### Determination of the biaxial strain in the plane normal to [001] at which MgTe (zinc blende) attains a prescribed pressure

The task is to find the biaxial strain in the plane normal to [001] at which the pressure of MgTe (zinc blende) reaches 0.15 GPa, within 0.02 GPa. This is answered by calculations with PBEsol in the unnamed code. The settings for which runs can be made are limited to -3, -2.5, -2, -1, -0.5, +0.5, +1, +1.5 and +2.5 %. Values between or beyond these cannot be calculated.

The first run, at −2.5 %, gives 0.61 GPa. With the value too high, the choice of the next setting follows from physics: stretching a crystal lowers the pressure in it. The run at −2 % gives 0.48 GPa. Drawing a straight line through the last two points puts the target near −0.73 %. The next run is therefore made at −0.5 %, the nearest available setting, and gives 0.11 GPa. The target lies between the results at −2 % and −0.5 %, so the next run is made at −1 %, which lies between them. It gives 0.23 GPa. No available setting meets the target of 0.15 GPa. The neighbouring settings −1 % and −0.5 % bracket it, yet both results fall outside the tolerance. The nearest is −0.5 %, at 0.11 GPa, and linear interpolation between the two places the target at about −0.67 %.